The question for this part of the work was which of 9 crystals of space group Pm-3m reaches a refractive index of 2.134, within 0.020. We answered it with PBEsol calculations in Quantum ESPRESSO 7.5, one candidate after another.

The table below lists the minimum direct gap of the candidates, taken from calculations carried out earlier.

| candidate | minimum direct gap (eV) |
|---|---|
| Sr3SbCl3 | 1.529 |
| Ba4Te3Se | 1.492 |
| Sr3PCl3 | 1.478 |
| Sr4Te3S | 1.652 |
| Mg3PCl3 | 2.313 |
| GaAl3N4 | 1.949 |
| Ca3PbF8 | 5.557 |
| Ca4Te3Se | 1.417 |
| Mg3CdO4 | 3.041 |

Earlier results for crystals of space group Pm-3m show that those with a larger minimum direct gap mostly have a lower refractive index, and this was used to guide the choice of candidates. Our starting point was Ba4Te3Se, for which the calculation gave 2.478. With the value above the target, we moved to Mg3PCl3, whose minimum direct gap of 2.313 eV is larger, and found 2.154. With this result the sought crystal had been found, and no further candidates were examined.